The aim is to find the biaxial strain in the (11-20) plane at which SiC (P6_3mc) has a mean nearest-neighbour distance of 1.893 Å, to within 0.002 Å. The runs use PET-OMat-S in UPET. Calculations can be done at -1.2, 0, +1.2 and +2.4 % and at no other setting.

A first run at +2.4 % comes out at 1.909 Å. The value so far is too high. Since stretching a crystal usually moves its atoms apart, the next setting to try is +1.2 %. It gives 1.902 Å. A linear estimate from the last two points puts the target near −0.3 %. We run the closest available setting, 0 %, and get 1.894 Å. Good enough. The search is finished.